**Si3C (Imm2): the mean nearest-neighbour distance as a function of the thickness of a film with (110) faces**

For Si3C (Imm2), the mean nearest-neighbour distance is to be brought to 1.8880 Å, within 0.0020 Å, by varying the thickness of a film with (110) faces. Calculations with r2SCAN in VASP supply the values. Runs can be performed at 6.5, 9.7, 12.9 and 16.1 Å and at no other settings.

A first calculation at 16.1 Å yields 1.8951 Å.

A value too high at the extreme setting leaves settings on one side only. Of these, 12.9 Å comes next. Its result is 1.8872 Å. With the target at 1.8880 Å, the result falls within the tolerance. The search therefore stops.